The task is to pick out, from 8 crystals of the CdI2 type, a crystal whose density is 3.74 g/cm³ within 0.10 g/cm³. Candidates are run one after another with rVV10 in the unnamed code. The table gives the mean atomic mass of every candidate, already known before the search.

```
candidate  mean atomic mass (u)
Te2C                       89.1
ZrS2                       51.8
HfSe2                     112.1
SnSe2                      92.2
HfS2                       80.9
SiS2                       30.7
SnS2                       60.9
HfTe2                     144.6
```

Within crystals of the CdI2 type, earlier results suggest that a higher mean atomic mass mostly means a higher density. Candidates picked with that in mind. The first crystal calculated is SiS2, giving 2.74 g/cm³. The value is too low, so the next pick has a higher mean atomic mass. ZrS2, with 51.8 u, gives 3.73 g/cm³. This is the crystal sought (target 3.74 g/cm³). Search stopped after two runs.